### Setting the lattice parameter b of As2Se3 (single layer) through the share of Se replaced by Te

For As2Se3 (single layer), I look for the share of Se replaced by Te at which the lattice parameter b comes to 12.05 Å, within 0.04 Å, using PBEsol in VASP 6.6.1. I can run the calculations at 0, 16.7, 50 and 100 % and at no other settings.

I start at 100 % and get 12.94 Å. The first run was made at an extreme of the available settings, and the value obtained was too high. Only the settings on one side therefore remain, and 16.7 % is taken next. It gives 12.13 Å. Since the last step goes the right way without getting there, I try 0 %, further on, and get 12.02 Å. It falls within the tolerance, which ends the search after three runs. By interpolation between the runs, the value would be exactly 12.05 Å at about 4.6 %.